## Screening films with (110) faces by minimum direct gap

Among 16 films with (110) faces, the task is to find one with a minimum direct gap of 1.9 eV, within 0.1 eV. Candidates were run with PBEsol in the unnamed code, one by one.

The table lists the mean nearest-neighbour distance of the candidates, as obtained in earlier calculations.

| candidate | crystal structure | film | mean nearest-neighbour distance (Å) |
|---|---|---|---|
| Sn3TeSe3S2(110) | – | 8 Å, Te at the surface | 2.592 |
| Ca3CdO4(110) | P4/mmm | 4.8 Å | 2.299 |
| GaP(110) | zinc blende | 15.4 Å | 2.340 |
| Mg5Zn5Te6S4(110) | – | 11 Å, S at the surface | 2.479 |
| Ga3AsN2(110) | Cmc2_1 | 10.3 Å | 2.012 |
| GeO2(110) | rutile | 6.3 Å | 1.824 |
| SiS2(110) | I-42d | 9.7 Å | 2.085 |
| Mg3ZnO4(110) | P4/mmm | 8.5 Å | 2.097 |
| CuCl(110) | zinc blende | 9.4 Å | 2.243 |
| AgCl(110) | rock salt | 15.4 Å | 2.661 |
| BaSe(110) | rock salt | 13.9 Å | 3.168 |
| AlGaInP3(110) | C222_1 | 5.3 Å | 2.364 |
| SrCaTe2(110) | P4/mmm | 12.9 Å | 3.173 |
| AlAs(110) | zinc blende | 14.1 Å | 2.442 |
| HfSiO4(110) | I4_1/amd | 4.7 Å | 1.727 |
| ZnMoO4(110) | P2/c | 7.2 Å | 1.805 |

Earlier results for films with (110) faces show that those with a larger mean nearest-neighbour distance mostly have a smaller minimum direct gap. This guides the choice of the next candidate.

1. Starting with AlGaInP3(110), the calculated minimum direct gap is 1.1 eV.
2. The value falls short, which points to a crystal with a smaller mean nearest-neighbour distance. Next is Ga3AsN2(110) (2.012 Å), giving 1.4 eV.
3. That is too low, so a crystal with a smaller mean nearest-neighbour distance comes next: ZnMoO4(110), with a mean nearest-neighbour distance of 1.805 Å. It gives 2.6 eV.
4. Drawing a straight line through the two most recent results gives a mean nearest-neighbour distance of roughly 1.926 Å. Among those left, GeO2(110) (1.824 Å) is nearest, and its result is 1.9 eV.

This crystal meets the target of 1.9 eV and is the one we wanted. The search took four runs.